Ca2Ni6P5 (I4/mmm): determination of the pressure required for a specified volume per atom

At what pressure does Ca2Ni6P5 (I4/mmm) have a volume per atom of 12.77 Å³, within 0.03 Å³? This is determined by calculation, using PBEsol in VASP 6.6.1. Runs are limited to 0, 2, 4 and 6 GPa, and no intermediate settings are available.

The initial run was made at 0 GPa and gave 13.28 Å³.
Because pressure lowers the volume per atom, a value that is too high points towards 4 GPa. That setting is run next and yields 12.94 Å³.
A straight line through the last two runs reaches the target at about 6.0 GPa. The nearest available setting is 6 GPa, which gives 12.78 Å³.
The value falls within tolerance, which concludes the search after three runs.

For reference, all runs are tabulated below in chronological order.

| pressure (GPa) | volume per atom (Å³) |
|---|---|
| 0 | 13.28 |
| 4 | 12.94 |
| 6 | 12.78 |